### Which biaxial strain in the (001) plane gives ScAlGa6O12 (P1) the wanted density

PBE calculations in the unnamed plane-wave code are used to find at which biaxial strain in the (001) plane the density of ScAlGa6O12 (P1) equals 5.11 g/cm³, within 0.01 g/cm³. The accessible settings are limited to -0.75, 0, +0.75 and +1.5 %, and no intermediate values can be run.

A first run at +0.75 % yields 5.06 g/cm³. Because stretching a crystal usually lowers its density, a value that is too low indicates which side to search next. The choice is -0.75 %, giving 5.15 g/cm³. Using a straight line through the last two runs, the estimate is about -0.08 %. The nearest setting, 0 %, yields 5.11 g/cm³. This meets the target: at 0 % the result is 5.11 g/cm³, after three runs in total.

Listed in the following table are all runs, in the order they were made.

```
strain (%)  density (g/cm³)
0.75                   5.06
-0.75                  5.15
0                      5.11
```